### Finding the share of Hg replaced by Cd for a target transverse speed of sound in HgSe (zinc blende)

The question is at which share of Hg replaced by Cd the transverse speed of sound of HgSe (zinc blende) reaches 1.45 km/s, within 0.01 km/s. Calculations with PBE in VASP 6.6.1 answer it. The only settings that can be computed are 0, 25, 50, 75 and 100 %.

The first setting tried is 50 %. The calculation gives 1.47 km/s.

The result is above the target. A single run gives no direction. So a second run follows at 75 %, and it gives 1.55 km/s.

The value moved away from the target. We therefore try 25 %, in the opposite direction. This gives 1.41 km/s.

Between 25 % and 50 % the result passes the target of 1.45 km/s. Neither of these neighbouring settings lands within the tolerance. There is no further setting between them. The closest is 50 %, giving 1.47 km/s. Linear interpolation places the target at about 42 %.